Controlling the band gap of MoSeS (P-6m2) through the biaxial strain in the (0001) plane

A search was made for the biaxial strain in the (0001) plane at which the band gap of MoSeS (P-6m2) equals 0.78 eV to within 0.01 eV, using LDA as implemented in GPAW. The underlying structures are those obtained from an earlier relaxation with PBE+D3(BJ). Only the settings -2.4, -1.6, -0.8 and 0 % can be examined, as the runs are restricted to these values.

Starting at 0 %, the calculation gives 0.64 eV. With the first run placed at one end of the range of settings and its result too low, the remaining candidates all lay on one side, and the following run, at −0.8 %, gave 0.73 eV.

A linear estimate based on the two most recent runs places the target near −1.24 %, so the next calculation is made at −1.6 %, the closest available setting. It yields 0.76 eV. A straight line through the last two results reaches the target at about −2.13 %. The nearest available setting is −2.4 %, which gives 0.78 eV. This is close enough to the target of 0.78 eV, and the search ended after four runs.